**Target density for ZnIr2B2 (I4/mmm): search over the biaxial strain in the (001) plane**

Sought is the biaxial strain in the (001) plane at which ZnIr2B2 (I4/mmm) has a density of 14.51 g/cm³ (within 0.02 g/cm³). Calculations with WC in Quantum ESPRESSO 7.5 are used for this. The runs are restricted to -3.6, -2.4, -1.2 and 0 %.

At 0 %, a value of 14.20 g/cm³ is found in the first run. It is known that stretching a crystal usually lowers its density. With the current value too low, the search was therefore moved to -2.4 %, which gave 14.50 g/cm³. The result lies close enough to the target, and no further runs are needed. In total, two runs were made.